The aim is to find, among 9 films with (010) faces that contain oxygen, one with a minimum direct gap of 1.156 eV, within 0.080 eV. Candidates are calculated one after another with PBEsol in CP2K. The mean nearest-neighbour distance of each candidate is known from earlier calculations:

| candidate | crystal structure | film | mean nearest-neighbour distance (Å) |
|---|---|---|---|
| ZnCdO2(010) | Pmc2_1 | 18.0 Å | 2.02 |
| Sr2PdO3(010) | Immm | 4.0 Å | 2.14 |
| GeSnO4(010) | Cmmm | 10.0 Å | 1.96 |
| NbGaO4(010) | P2/c | 11.1 Å | 1.90 |
| HfSnO4(010) | P2_1/m | 5.2 Å | 2.03 |
| LaTaO4(010) | Cmc2_1 | 7.3 Å | 2.01 |
| V2CdO6(010) | C2/m | 5.4 Å | 1.75 |
| Ta2O5(010) | Cmmm | 19.5 Å | 1.92 |
| Hf3TiO8(010) | Immm | 10.0 Å | 1.95 |

Earlier results for films with (010) faces that contain oxygen show that those with a larger mean nearest-neighbour distance mostly have a smaller minimum direct gap. This guides the choice of the next candidate.

First comes NbGaO4(010), with a minimum direct gap of 2.540 eV. Too high. The search moves to a larger mean nearest-neighbour distance and takes HfSnO4(010) (2.03 Å). Its result is 1.591 eV. The result is above the target. A crystal with a larger mean nearest-neighbour distance is next, Sr2PdO3(010) at 2.14 Å, and it gives 0.580 eV. The search ends without a match. Based on the results so far and the rule that guided the search, the wanted crystal should have a mean nearest-neighbour distance between 2.03 Å and 2.14 Å. None of the untried candidates falls in that range. The closest result was that of HfSnO4(010), at 1.591 eV.